**A search of crystals that contain magnesium for a given band gap**

Task: find which of 13 crystals that contain magnesium has a band gap of 1.8 eV, within 0.2 eV. Band gap is calculated one candidate at a time with PBE in SIESTA. The volume per atom of each candidate is known from earlier calculations and is listed below.

| candidate | volume per atom (Å³) |
|---|---|
| Mg3CdF8 (Pmmm) | 12.848 |
| Mg4ZnTe3S2 (R3m) | 29.247 |
| NaMgVO4 (Cmcm) | 12.384 |
| Mg2Zn2SiSnO8 (Imm2) | 11.024 |
| Mg2Be2TeSe3 (R3m) | 24.060 |
| MgH2 (Pa-3) | 9.335 |
| MgCdSe2 (R3m) | 28.726 |
| MgO (P6_3/mmc) | 11.628 |
| Y2MgS4 (P-6m2) | 28.305 |
| CaLi2MgP2O8 (P-3) | 10.788 |
| Ca6MgAu (C2/m) | 33.998 |
| Mg2TlCd (F-43m) | 24.602 |
| Sr2MgWO6 (I4/m) | 12.836 |

Earlier results for crystals that contain magnesium show that those with a larger volume per atom mostly have a smaller band gap. This guides the choice of the next candidate. The first candidate is MgH2, with a band gap of 2.7 eV. Mg3CdF8 follows, chosen for its larger volume per atom of 12.848 Å³. Result: 4.8 eV. For Mg3CdF8, the result departs from the target despite its volume per atom. The search goes on. To bring the value down, Mg4ZnTe3S2 (volume per atom 29.247 Å³, so larger) is tried: 1.4 eV. The last two results, joined by a straight line, point to a volume per atom of about 27.318 Å³. Next is Y2MgS4 (28.305 Å³): 1.8 eV. The target is met within the tolerance, and this crystal ends the search.